Task: find which of 8 crystals that contain silicon has a band gap of 6.0 eV within 0.2 eV, calculating the band gap with r2SCAN in GPAW for one candidate at a time. Each structure was first relaxed with LDA.

Already available for all candidates is the mean atomic mass:

```
candidate     structure  mean atomic mass (u)
SnSiO4             Cmmm                    35
YScSi2O7             C2                    27
Si3Ge              P3m1                    39
SiGe7                R3                    67
SiO2              Fd-3m                    20
Ni4SiGe3             Pm                    60
GaSi          NiAs type                    49
LaY2ScSi4O14         C2                    32
```

In earlier results for crystals that contain silicon, mean atomic masses and band gaps mostly move in opposite directions, a higher mean atomic mass going with a smaller band gap. This guides the choice. First: Si3Ge, giving 0.6 eV. Below the target, so a lower mean atomic mass is needed: SiO2, at 20 u, gives 6.1 eV. This is the crystal sought. The search took two runs.